Biaxial strain in the (0001) plane and the mean nearest-neighbour distance of TiSiC2 (P3m1)

Calculations with r2SCAN in GPAW were run to find the biaxial strain in the (0001) plane that brings the mean nearest-neighbour distance of TiSiC2 (P3m1) to 1.949 Å, within 0.001 Å. Calculations can only be run at -1.5, 0, +1.5 and +3 %.

Starting at 0 %, the calculation yields 1.940 Å. It is known that stretching a crystal usually moves its atoms apart. As the current value is too low, the next setting is +1.5 %, and it gives 1.948 Å. That is close enough to 1.949 Å, so the search stops after two runs.